Target: a volume per atom of 12.556 Å³ for Zn2Sn3O8 (P6_3mc), with a tolerance of 0.020 Å³. We vary the biaxial strain in the (0001) plane and calculate each case with SevenNet-0 in SevenNet. Any run has to use one of -3, -2, -1 and 0 %. Settings in between are not available.

At 0 % the result is 12.672 Å³. The value so far is too high. Since stretching a crystal usually gives it more volume, the next setting to try is −1 %, and it gives 12.565 Å³. So −1 % does it, giving 12.565 Å³. In total we needed two runs.